# Target volume per atom for Ba2ZrTiO6 (P4/mmm): search over the strain along [110] under uniaxial stress

It is to be determined at which strain along [110] under uniaxial stress a volume per atom of 13.843 Å³ ± 0.020 Å³ is obtained for Ba2ZrTiO6 (P4/mmm). PBEsol calculations are run in VASP for this. Only the settings -1.5, 0, +1.5 and +3 % can be used for the runs.

A first run at 0 % gives 13.622 Å³. Because stretching a crystal usually gives it more volume, a value that is too low indicates on which side the next setting should lie. The setting +3 % was taken and yielded 13.838 Å³. The result lies close enough to the target, and no further runs are needed. In total, two runs were made.